The question for SrYGaO4 (I4mm) is which pressure gives a minimum direct gap of 6.007 eV within 0.002 eV. Runs with HSE06@PBE in GPAW 26.7.0 settle it. Before these calculations, all structures were relaxed with a different method, PBE. Runs are possible only at 0, 4, 8, 12 and 16 GPa, so the answer is limited to these settings.

We start at 0 GPa and obtain 5.666 eV. Run one was made at the edge of the available settings. Its value was too low, which leaves settings on one side only. Setting 8 GPa comes next and gives 6.007 eV. With this, the target is met and the search is complete.